Using SevenNet 0.13.0 with SevenNet-0, candidates from 14 yttrium-doped crystals are calculated one by one until one has a change in volume per atom of 1.946 % within 0.200 %. From earlier calculations, each candidate has a known distance to the site's neighbours:

| candidate | crystal structure | defect | mean distance to neighbours (Å) |
|---|---|---|---|
| ScAlIn2O6 | R3 | Y-doped, cell of 40 atoms | 2.245 |
| Hf3GeO8 | P-43m | Y-doped, cell of 24 atoms | 2.364 |
| ZrHf3O8 | Pmm2 | Y-doped, cell of 24 atoms | 2.270 |
| ZrN | rock salt | Y-doped, cell of 32 atoms | 2.359 |
| BaSrHfTiO6 | F-43m | Y-doped, cell of 40 atoms | 2.750 |
| HfO2 | P2_1/c | Y-doped, cell of 24 atoms | 2.286 |
| SrAl2Si2 | P-3m1 | Y-doped, cell of 30 atoms | 3.058 |
| ScFe2 | cubic Laves | Y-doped, cell of 24 atoms | 2.981 |
| KSrCO3F | Amm2 | Y-doped, +2% biaxial strain in the (11-20) plane, cell of 28 atoms | 2.440 |
| ZrO2 | P4_2/nmc | Y-doped, cell of 24 atoms | 2.296 |
| LaNiO3 | R-3c | Y-doped, cell of 40 atoms | 2.554 |
| Sc2Si2O7 | C2/m | Y-doped, cell of 33 atoms | 2.308 |
| MgZn2O3 | Pmm2 | Y-doped, cell of 48 atoms | 2.161 |
| ScP | rock salt | Y-doped, cell of 32 atoms | 2.731 |

Guiding the choice is a trend from earlier results for yttrium-doped crystals: those with a larger distance to the site's neighbours mostly have a smaller change in volume per atom.

The first candidate is Y-doped LaNiO3, and its change in volume per atom comes out as -0.818 %. That is too low, so a crystal with a smaller distance to the site's neighbours is next: Y-doped MgZn2O3, whose distance to the site's neighbours is 2.161 Å. It gives 2.584 %. Linear estimate: a distance to the site's neighbours near 2.235 Å. The closest remaining candidate is Y-doped ScAlIn2O6 at 2.245 Å, which yields 3.833 %. The result for Y-doped ScAlIn2O6 moved away from the target, against the rule of thumb, so distance to the site's neighbours is not all that counts. The search goes on. With the value too high, Y-doped KSrCO3F is tried next for its larger distance to the site's neighbours of 2.440 Å. Result: -1.921 %. From the last two results, a straight line points to a distance to the site's neighbours near 2.309 Å. Running Y-doped Sc2Si2O7, at 2.308 Å, gives 1.692 %. Drawing a straight line through the last two points suggests a distance to the site's neighbours of roughly 2.299 Å, so Y-doped ZrO2 (2.296 Å) is next. It gives 1.968 %. With a result matching 1.946 %, this crystal is the one looked for. It took six runs.